The search looked for a minimum direct gap of 7.2 eV, within 0.1 eV, among 10 crystals of four elements. Each candidate was calculated in turn in VASP at the PBE+D3(BJ) level. Structural relaxation had been done beforehand with PBEsol.

The candidates are listed below with their known mean atomic mass.

```
candidate	structure	mean atomic mass (u)
LiAgCS3	Cc	37
GaInAsP	Pmm2	73
K2Be2AsP	P-6m2	34
Cd3HgSe2S2	Pmm2	95
NaLiAl2Se4	C222_1	50
GaInCdO4	R3m	52
AlGa4As4N	I-4m2	62
K2NaAlF6	Fm-3m	24
Cu2ZnSnS4	I-4	55
MgZn3TeS3	P3m1	56
```

The choice of candidates followed earlier results for crystals of four elements, in which a higher mean atomic mass mostly came with a smaller minimum direct gap.

GaInAsP was calculated first. Its minimum direct gap was 0.3 eV. To raise the value, K2NaAlF6 was calculated next, its mean atomic mass being 24 u and thus lower. The result was 7.2 eV. This crystal matched the target of 7.2 eV, and the search was ended after two runs.